### The share of P replaced by As at which Ca2PI (R-3m) reaches a given density

At what share of P replaced by As does the density of Ca2PI (R-3m) come to 3.63 g/cm³, within 0.02 g/cm³? This is answered by calculations with PBEsol, carried out in Quantum ESPRESSO. The data set contains runs for 0, 33.3, 66.7 and 100 %, and for no other settings.

The search starts at 66.7 %, where the result is 3.78 g/cm³. The result lies above the target. To learn which way to go, a second run is made at 0 %, giving 3.46 g/cm³. From a straight line through the last two points, the target lies at about 35 %. The run at 33.3 %, which is closest to that, gives 3.62 g/cm³. Since this falls within the tolerance, the search is complete.